Finding the number of layers that gives InS (P6_3/mmc) its target electron affinity

We want the number of layers at which the electron affinity of InS (P6_3/mmc) comes to 4.96 eV, give or take 0.02 eV. Calculations with LDA in SIESTA 5.4.2 should tell us. We did not relax the structures in this step. That had already been done with PBE+D3(BJ). The settings available for runs are 1, 2, 3 and 4 layers, and only those.

We start at 3 layers and get 5.07 eV. Since the result is too high and a single run gives no direction, we add a run at 4 layers, which gives 5.12 eV. Wrong direction. We turn around and run 1 layer, which gives 4.76 eV. Since 1 layer and 3 layers bracket the target, we try 2 layers, which sits between them, and get 4.97 eV. That result is within the tolerance, which wraps up the search after four runs.

The table below lists every run from this memo in the order it was carried out.

```
layers	electron affinity (eV)
3	5.07
4	5.12
1	4.76
2	4.97
```